We want the biaxial strain in the plane normal to [001] at which ZrSe2 (CdI2 type) has a shortest interatomic distance of 2.71 Å. A tolerance of 0.01 Å is allowed. The runs use PBE+D3(BJ) in the unnamed plane-wave code. The available settings are -2.46, 0, +1.08 and +3.42 %. No other values can be run.

The search begins at 0 %, where the value is 2.68 Å. The current result is too low. We know that stretching a crystal usually moves its atoms apart. So we move to +1.08 %. The result there is 2.69 Å. A straight line through the last two runs reaches the target at about +3.2 %. The nearest available setting is +3.42 %. It gives 2.71 Å. That is close enough to 2.71 Å. We stop here.